## On the biaxial strain in the (001) plane required for a given band gap of SiGe5N8 (I-4)

The question considered here is which biaxial strain in the (001) plane gives SiGe5N8 (I-4) a band gap of 1.855 eV, to within 0.020 eV. It is answered with PBE calculations carried out in VASP 6.6.1. The set of settings at which calculations were possible is limited to -2, -1, 0, +1 and +2 %.

The first calculation, at 0 %, gives 1.987 eV.

The value lies above the target. To establish the direction in which to proceed, a second run is made at −1 %, with the result 2.103 eV.

A straight line through the preceding two runs meets the target at approximately +1.1 %. Since +1 % is the nearest setting available, the calculation is made there, giving 1.857 eV.

This value meets the target of 1.855 eV within the tolerance, so no further runs are required.

The runs described above are collected in the following table, in the order in which they were carried out.

```
strain (%)  band gap (eV)
0                   1.987
−1                  2.103
1                   1.857
```